### A target effective hole mass among crystals of space group I-4m2 that contain phosphorus

The goal is to find, among 9 crystals of space group I-4m2 that contain phosphorus, a crystal whose effective hole mass is 0.15 mₑ to within 0.01 mₑ. The effective hole mass was computed with LAK in VASP, candidate by candidate.

Earlier calculations give the following minimum direct gap for the candidates:

```
candidate  minimum direct gap (eV)
In3As2P                      0.574
In5As4P                      0.436
Ga2BP3                       1.290
Al2In3P5                     2.050
Al5AsP4                      2.391
Ga5As4P                      1.269
Al5As4P                      2.292
Al3As2P                      2.533
Ga3As2P                      1.470
```

What helps here is that, in earlier results for crystals of space group I-4m2 that contain phosphorus, a larger minimum direct gap has mostly come with a larger effective hole mass. So the minimum direct gap can guide which one to check.

First up: Al5As4P, with an effective hole mass of 0.30 mₑ.

That's above the target. Next is Ga5As4P, whose minimum direct gap is smaller at 1.269 eV, and it gives 0.15 mₑ.

It's within the tolerance, so this is the one. Total: two runs.